### Which of the crystals that contain chlorine has the wanted minimum direct gap

The task is to find, among 14 crystals that contain chlorine, one with a minimum direct gap of 5.8 eV, give or take 0.2 eV. Each candidate is calculated in turn with r2SCAN in VASP.

The following table shows the formation energy of each candidate. These values come from earlier calculations.

```
candidate,formation energy (eV/atom)
TiSnCl6 (Fm-3m),-1.4345
Cd2Ge2N3Cl3 (R3),-0.3090
Au5Cl4F (I4/mmm),-0.0843
CsLi2Cl3 (Cmcm),-2.1361
Cs2LiBiCl6 (Fm-3m),-1.8531
KCl (rock salt),-2.2234
KTlCl2 (P-3m1),-1.6682
CsRbPtCl6 (F-43m),-1.4887
Ca6As3Br2Cl (P31m),-1.8301
Na2LiScCl6 (Fm-3m),-2.1181
Na2ClF (P4/mmm),-2.3930
Rb3BiCl6 (Fm-3m),-1.7742
LiScAg2Cl6 (Fm-3m),-1.4204
CsCl (CsCl type),-2.2352
```

The choice of candidates draws on a trend seen in crystals that contain chlorine. There, a higher formation energy mostly goes with a smaller minimum direct gap.

1. The first calculation is for TiSnCl6. It yields 1.7 eV.
2. This is below the target. A candidate with a lower formation energy should help, and CsCl has one, at −2.2352 eV/atom. Its result is 5.9 eV.

That makes this crystal the answer. It took two runs to find it.